Our aim was to identify, among 14 films that contain mercury, a crystal with a band gap of 1.4 eV to within 0.1 eV. Each candidate's band gap was calculated in turn with PBEsol in VASP 6.6.1.

As a starting point, the mean nearest-neighbour distance of each candidate, obtained in earlier calculations, is given in the table below.

```
candidate	crystal structure	film	mean nearest-neighbour distance (Å)
ZnCdHgTe3(010)	Imm2	4.5 Å	2.66
BaHg(110)	CsCl type	11.6 Å	3.42
HgTe(100)	I-4m2	8.8 Å	2.98
ZnHgSeS(11-20)	P3m1	10.1 Å	2.41
LiZn2Hg(0001)	–	7 Å, Zn at the surface	2.77
Na4HgP2(11-20)	R-3m	9.9 Å	2.63
HgPtSn(110)	half-Heusler	11.3 Å	2.75
Y3CdHg2Pt3(110)	–	8 Å, Hg at the surface	2.83
MgZnHgS3(11-20)	P3m1	7.9 Å	2.36
HgPb3Te3Se(010)	Amm2	12.1 Å	2.85
ZnHgSe2(11-20)	P3m1	8.3 Å	2.46
HgPbS2(11-20)	R3m	6.1 Å	2.51
LaHg2(11-20)	P6/mmm	12.5 Å	3.04
Mg3HgTe3S(11-20)	P3m1	11.1 Å	2.63
```

Earlier results for films that contain mercury show that those with a larger mean nearest-neighbour distance mostly have a smaller band gap, and this was used to guide the choice of candidates.

A first calculation, for BaHg(110), yielded a band gap of 0.0 eV. That was lower than wanted, so the search continued with HgPb3Te3Se(010), which has a smaller mean nearest-neighbour distance at 2.85 Å. Its result was 0.9 eV. A linear estimate from the latest two points places the target at a mean nearest-neighbour distance of about 2.53 Å, and HgPbS2(11-20), whose mean nearest-neighbour distance of 2.51 Å is closest among those left, gave 1.4 eV. The search therefore stopped with this crystal as the one being looked for.